The question addressed by these LDA calculations in VASP 6.6.1 is at which strain along [0001] under uniaxial stress the band gap of InAlN2 (R-3m) equals 2.01 eV, within a tolerance of 0.01 eV. Runs can be performed at 0, +0.75, +1.5 and +2.25 %, and at no settings in between.

The first run, at +1.5 %, gives 1.88 eV.

The value is below the target. Since one run alone does not indicate the direction, a second calculation follows at +0.75 %, yielding 1.96 eV.

A linear estimate from the last two results places the target near +0.28 %, so the next run is at 0 %, the closest available setting. It yields 2.02 eV.

The value is close enough to the target, and the search ends after three runs.